**Which of the crystals of space group R3m has the wanted longitudinal speed of sound**

Here the candidates are 12 crystals of space group R3m, and the target is a longitudinal speed of sound of 4.37 km/s within 0.20 km/s. We compute it with PET-OMAD-S in UPET for one crystal at a time. The mean atomic mass is already known for every candidate and is listed below.

| candidate | mean atomic mass (u) |
|---|---|
| GaIn4Sb5 | 113.8 |
| Hf6NbC4N3 | 89.6 |
| Ga2In5As7 | 88.4 |
| AlInSbN | 69.4 |
| MgZn3HgS5 | 58.1 |
| GaHgSbTe | 129.9 |
| HfSi4GeN8 | 34.0 |
| ZnCdTeSe | 96.1 |
| Ti2TaNbN4 | 53.2 |
| MgCdTe2 | 98.0 |
| CdSnBiAs | 128.8 |
| Ga3In2SbAs4 | 86.0 |

Previous results for crystals of space group R3m indicate that the longitudinal speed of sound is mostly lower when the mean atomic mass is higher. That helps us choose among the candidates.

Starting with Ga3In2SbAs4, we find a longitudinal speed of sound of 4.08 km/s. The result is below target, so AlInSbN, with a lower mean atomic mass of 69.4 u, is next. It gives 4.35 km/s. We have found the crystal we were looking for, after two runs.